Which of 14 crystals of four elements has a band gap of 5.74 eV, within 0.20 eV? I calculate the band gap with LDA in SIESTA, one candidate at a time. I used structures that had been relaxed beforehand with r2SCAN. Each candidate's mean atomic mass is known beforehand and appears below.

\begin{tabular}{lr}
\hline
candidate & mean atomic mass (u) \\
\hline
Ta2Co4Si3Ge (Amm2) & 75.5 \\
CsRbPdBr6 (F-43m) & 89.4 \\
GaInTeS2 (Imm2) & 75.3 \\
SrGaSiH (P3m1) & 46.6 \\
CaZr2PbO6 (Pmm2) & 52.6 \\
In2AgAu4Sn (Pmm2) & 155.5 \\
Ca2ZrSnO6 (I4/m) & 38.6 \\
Y2GaTlO6 (R3) & 54.8 \\
TaNb3As2P2 (Cm) & 83.9 \\
NaIn2AgSe4 (I-4) & 84.5 \\
Ti2TaPd3Ge3 (Amm2) & 90.4 \\
Y2ScIn3N6 (C2) & 54.3 \\
CaMg2S3O12 (P6\_3/m) & 20.9 \\
AlGaBiN (Pmm2) & 79.9 \\
\hline
\end{tabular}

My choice was guided by earlier results for crystals of four elements. In these, a higher mean atomic mass mostly comes with a smaller band gap.

I start with CsRbPdBr6, whose band gap comes out at 0.36 eV. The result is too low. I move to a lower mean atomic mass and try Ca2ZrSnO6 (38.6 u), which gives 3.96 eV. Since the value is below the target, I choose CaMg2S3O12, whose mean atomic mass is lower at 20.9 u. Its result is 5.73 eV. This crystal meets the target of 5.74 eV, which ends the search.